**W2Mo2Se3S5 (P3m1): density controlled by biaxial strain in the (0001) plane**

The aim was to find the biaxial strain in the (0001) plane for which the density of W2Mo2Se3S5 (P3m1) equals 6.65 g/cm³ within 0.02 g/cm³. All runs used r2SCAN+D3(BJ) in the unnamed code. Calculations are available only at the following settings: 0, +1.2, +2.4 and +3.6 %.

At 0 %, the calculation gives 7.02 g/cm³. It is known that stretching a crystal usually lowers its density. As the value so far was too high, the search moved to +2.4 %, where the result was 6.76 g/cm³.

The straight line through the last two points meets the target at roughly +3.4 %. We therefore ran +3.6 %, the nearest available setting, and obtained 6.64 g/cm³. This lies within the tolerance of the target value, and the search therefore stops here.